# Tuning the lattice parameter c of CuIrMo2 (Pmm2) by pressure

The question for CuIrMo2 (Pmm2) is which pressure puts its lattice parameter c at 4.743 Å, allowing 0.002 Å either way. We find out with PBEsol calculations in VASP 6.6.1. The settings available for the runs were 0, 2, 4, 6 and 8 GPa, and no others.

The search begins at 8 GPa, with a result of 4.714 Å. The value so far is too low. Since pressure usually shortens the lattice parameters, the next setting should lie on the side that corrects this, so we try 6 GPa, which gives 4.725 Å. The straight line through the last two points meets the target at roughly 2.7 GPa. At 2 GPa, the closest available setting, the result is 4.747 Å. The target lies between the results at 2 GPa and 6 GPa, so we try 4 GPa, which lies between them. It gives 4.736 Å. Between the neighbouring settings 2 GPa and 4 GPa, the result passes from one side of 4.743 Å to the other, yet neither value is within the tolerance. We therefore keep 2 GPa, which gives 4.747 Å. A straight line through the two results suggests that the target would be met at about 2.7 GPa.